The question here is which pressure gives SiGe2 (C2/m) a lattice parameter c of 5.543 Å, within 0.009 Å. We calculate the lattice parameter c with PET-OMat-S, using UPET. We can only run the calculations at 0, 2, 4 and 8 GPa.

At 0 GPa, our first run yields 5.645 Å. The current value is too high, and pressure usually shortens the lattice parameters. The next setting is therefore 2 GPa. It returns 5.593 Å. A straight line through the last two runs reaches the target at about 3.9 GPa. The nearest available setting is 4 GPa, which gives 5.546 Å. This lies within the tolerance of the target, so the search ends after three runs.